## Pressure that gives Na9Ga4 (Cmcm) the wanted lattice parameter c

The workflow varies the pressure for Na9Ga4 (Cmcm). It stops when the calculated lattice parameter c is within 0.07 Å of 26.25 Å. All runs use PBEsol in the unnamed plane-wave code. Calculations are restricted to the settings 0, 1, 2 and 3 GPa.

The search starts at 3 GPa. The result is 25.93 Å.

The value so far is too low. Since pressure usually shortens the lattice parameters, the next setting is taken from the side this points to. That setting is 2 GPa. It gives 26.28 Å.

This value lies within the tolerance. The search is complete after two runs.